### Finding the share of La replaced by Y that gives LaSe (rock salt) the volume per atom I want

Which share of La replaced by Y brings the volume per atom of LaSe (rock salt) to 27.20 Å³, within 0.20 Å³, can be answered with PBEsol calculations in VASP, and that is what was done here. The calculations can only be done at 0, 33.3, 66.7 and 100 %, not at values in between.

A first calculation at 66.7 % comes out at 24.45 Å³. The value is below the target. With only one run there is no way to know which direction helps, so a second calculation at 0 % follows and yields 27.26 Å³. That falls within the tolerance, so no further runs are needed.